We search 14 crystals of space group Amm2 for a crystal whose longitudinal speed of sound is 3.636 km/s to within 0.100 km/s. Each candidate is calculated separately with SevenNet-0, using SevenNet. For each candidate, the volume per atom is available from earlier calculations:

| candidate | volume per atom (Å³) |
|---|---|
| Ba2NbFeO6 | 14.05 |
| TaW3Mo2 | 16.42 |
| Hf3NbO8 | 11.22 |
| Ti3Co2PdGe3 | 14.43 |
| Li2TaNbO6 | 14.67 |
| Ti3Al8W | 15.76 |
| Ti3CoPd2Ge3 | 15.17 |
| Nb4Cr4CN3 | 11.36 |
| TiTaNbCo9 | 11.93 |
| Ti4Ga2Fe5Co | 13.17 |
| Sr2Pd4BiAsP2 | 21.08 |
| ZrHfS3O | 19.84 |
| MgGeSnO5 | 12.32 |
| Ga3InSb4 | 31.66 |

Among crystals of space group Amm2, a larger volume per atom has mostly gone with a lower longitudinal speed of sound in earlier results. This guides which candidate to try next.

Starting with TaW3Mo2, we obtain 4.532 km/s.

The result lies above the target, so we pick Sr2Pd4BiAsP2, whose volume per atom of 21.08 Å³ is larger. Its result is 3.648 km/s.

This crystal therefore meets the target of 3.636 km/s, and the search is complete.